**Matching a target density of states near the Fermi level within a set of crystals that contain lanthanum**

The task is to find, among 11 crystals that contain lanthanum, a crystal whose density of states near the Fermi level is 0.72 states/eV per atom within 0.04 states/eV per atom. We use r2SCAN in GPAW 26.7.0 and calculate one candidate after the other. We start from the mean nearest-neighbour distance of each candidate, which earlier calculations provide. The values are collected below.

| candidate | mean nearest-neighbour distance (Å) |
|---|---|
| LaPd3B (Pm-3m) | 2.381 |
| LaCd2 (P6/mmm) | 3.100 |
| LaI (NiAs type) | 3.362 |
| LaB6 (Pm-3m) | 1.860 |
| LaPd5 (P6/mmm) | 2.761 |
| LaMnO3 (cubic perovskite) | 2.118 |
| LaAuO3 (cubic perovskite) | 2.246 |
| LaZn (CsCl type) | 3.250 |
| LaFeAsO (P4/nmm) | 2.343 |
| Ca7La (P-6m2) | 3.890 |
| LaGa2Pt3 (P6/mmm) | 2.691 |

Earlier results for crystals that contain lanthanum show that those with a larger mean nearest-neighbour distance mostly have a higher density of states near the Fermi level. We use this to guide the choice.

First we calculate LaFeAsO and obtain 0.52 states/eV per atom.

That is too low, so the next candidate should have a larger mean nearest-neighbour distance: LaGa2Pt3, with 2.691 Å. It gives 0.33 states/eV per atom.

Unexpectedly, LaGa2Pt3 lands further from the target than before. The mean nearest-neighbour distance alone does not decide the result. We keep searching. Since we are below the target, we move to a larger mean nearest-neighbour distance and try LaZn, with a mean nearest-neighbour distance of 3.250 Å. This gives 1.00 states/eV per atom.

From a linear estimate based on the last two runs, the target should lie at a mean nearest-neighbour distance near 3.016 Å. The closest candidate left is LaCd2, with 3.100 Å. Its result is 0.74 states/eV per atom.

That is close enough to the target of 0.72 states/eV per atom, so the search ends with this crystal after four runs.